I looked for the biaxial strain in the (0001) plane at which the volume per atom of AlGaIn2O6 (R3) hits 10.95 Å³ (tolerance 0.03 Å³), using PET-OMAD-S+D3(BJ) in UPET 0.3.1. Runs are only available at -1.2, 0, +1.2 and +2.4 %.

The first run, at 0 %, gives 10.72 Å³. The value is too low, and since stretching a crystal usually gives it more volume, the next run uses +2.4 %. It gives 11.01 Å³.

With the target between the runs at 0 % and +2.4 %, the next run is at +1.2 %, giving 10.86 Å³. +1.2 % and +2.4 % sit next to each other and their results straddle 10.95 Å³, but both fall outside the tolerance. The nearer one is +2.4 %, at 11.01 Å³. A linear estimate between them gives roughly +1.9 %.